Which of 12 crystals of three elements has a maximum zone-centre phonon frequency without LO shift of 316 cm⁻¹, to within 20 cm⁻¹? We calculate the maximum zone-centre phonon frequency without LO shift for one candidate at a time, using PET-OMat-S in UPET.

The table below lists the mean atomic mass of each candidate, which is already known.

```
candidate  structure  mean atomic mass (u)
Ti6GaSb        P-6m2                  59.8
Ni2RuGe6       P-3m1                  72.7
ZrSiGe2         Amm2                  66.1
ZrHf2C3       I4/mmm                  80.7
PdPt3Ge4          Pm                 122.8
ZnSnTe2       P6_3mc                 109.8
SmBiTe        P4/nmm                 162.3
GaCu6Bi        P-6m2                  82.5
TaMo7N8         P3m1                  60.3
CoAuSn8         C222                 120.6
Al3CdNi12     P4/mmm                  56.1
TiCo2Mo      Heusler                  65.4
```

A helpful pattern from earlier results on crystals of three elements is that a higher mean atomic mass usually comes with a lower maximum zone-centre phonon frequency without LO shift. We follow it when choosing. The search starts with Ti6GaSb, for which we obtain 266 cm⁻¹. Since the value is too low, we look for a lower mean atomic mass. Al3CdNi12 has 56.1 u, and its result is 329 cm⁻¹. This is close enough, so this crystal is our answer after two runs.